Goal: a density of 5.069 g/cm³ for Sc6InN7 (R-3m), within 0.020 g/cm³, by varying the biaxial strain in the (0001) plane. All runs use MACE-MPA-0 in MACE. Only the settings -3, -1.5, 0, +1.5 and +3 % are available for runs.

A first run at −1.5 % yields 4.998 g/cm³. The value is too low, and stretching a crystal usually lowers its density. The next setting is therefore −3 %, with a result of 5.117 g/cm³. The search ends without a match: the results for −3 % and −1.5 %, adjacent settings, lie on either side of 5.069 g/cm³, yet both miss the tolerance. −3 % comes closest, giving 5.117 g/cm³. Interpolating linearly between them gives about −2.4 %.